Below, 11 crystals that contain niobium are examined one at a time until one has a longitudinal speed of sound within 0.1 km/s of 7.1 km/s. Each longitudinal speed of sound is calculated with PET-MAD-S 1.6 in UPET. Before the search, we already know the mean atomic mass of each candidate, as listed below.

| candidate | mean atomic mass (u) |
|---|---|
| TiNbAl5Cu (P4/mmm) | 42.4 |
| Nb4Cu3 (P6/mmm) | 80.3 |
| Nb4P4SeS3 (C2) | 55.9 |
| TiNbCN (Cm) | 41.7 |
| Nb2Ru (I4/mmm) | 95.6 |
| NbMoTe3 (P2_1/m) | 114.3 |
| Nb4CS3 (P3m1) | 60.0 |
| Ta2Nb2As3P (P1) | 100.4 |
| Ta2NbW2C5 (R-3m) | 88.3 |
| Ti2TaNbSi8 (Cm) | 49.5 |
| Ta2Nb3N5 (R-3m) | 71.1 |

Among crystals that contain niobium, a higher mean atomic mass has mostly gone with a lower longitudinal speed of sound in earlier results. We use this to pick the next candidate.

First we calculate Ti2TaNbSi8, which gives 6.9 km/s. Since the value falls short of the target, TiNbAl5Cu was taken next because of its lower mean atomic mass of 42.4 u. The result is 7.1 km/s. The search therefore ends with this crystal.